# Finding the thickness of a film with (10-11) faces that gives Te (P3_121) a chosen mean nearest-neighbour distance

For Te (P3_121), the task is to locate the thickness of a film with (10-11) faces that gives a mean nearest-neighbour distance of 2.8355 Å, with a tolerance of 0.0030 Å. The runs are done with revPBE+D3(BJ) in SIESTA. We cannot choose the setting freely, because runs are possible only at 8.4, 11.6, 14.8 and 17.9 Å.

The search begins at 14.8 Å, where the value is 2.8790 Å.
Too high, then. To learn which way to go, a second run is made at 17.9 Å, and it gives 2.8939 Å.
That step went in the wrong direction. A run on the other side, at 8.4 Å, yields 2.8341 Å.
The result therefore meets the target of 2.8355 Å within the tolerance, and we end the search.